The task was to find the share of Pb replaced by P that brought the volume per atom of KPb2 (cubic Laves) to 35.0 Å³, within 0.8 Å³. Calculations were done with r2SCAN in GPAW 26.7.0. Runs were possible only at 0, 25, 50, 75 and 100 %.

The first run, at 50 %, gave 27.8 Å³. The value was below the target, and the direction was not yet known, so we tried 75 % next. This gave 24.0 Å³. From a straight line through the last two points, the target lay at about 3 %. The run at 0 %, the nearest setting, gave 35.4 Å³. This was within the tolerance, and the search ended after three runs.